## Screening of crystals of space group R-3m for a target bulk modulus

The question addressed is which of 15 crystals of space group R-3m has a bulk modulus of 252.9 GPa, within 8.0 GPa. The bulk modulus is calculated one candidate at a time with MACE-MPA-0 in MACE. For each candidate, the mean nearest-neighbour distance has been determined in earlier calculations. These values are collected in the table below.

| candidate | mean nearest-neighbour distance (Å) |
|---|---|
| CdSnAs2 | 2.85 |
| ZnPtO2 | 2.00 |
| Fe3Mo3Sn2 | 2.62 |
| LaCdPO | 2.48 |
| Hf3Si3N8 | 1.90 |
| Hf2Ti2C3N | 2.22 |
| Zr3Hf2C5 | 2.34 |
| LiSbTe2 | 3.05 |
| Ge4SnSe5 | 2.85 |
| AuAsO2 | 2.10 |
| Ta2Al3Ni | 2.59 |
| MgGa2P2 | 2.49 |
| TaNbGe2 | 2.61 |
| CuAg | 2.75 |
| Lu2BiP | 2.85 |

In choosing candidates, use is made of earlier results for crystals of space group R-3m, in which a lower bulk modulus was mostly found where the mean nearest-neighbour distance was larger.

1. A first calculation was made for AuAsO2, giving 88.8 GPa.
2. Since the result was too low, Hf3Si3N8 was chosen next for its smaller mean nearest-neighbour distance of 1.90 Å. A value of 250.2 GPa was obtained.

With this result, the crystal sought is identified, and the search is stopped.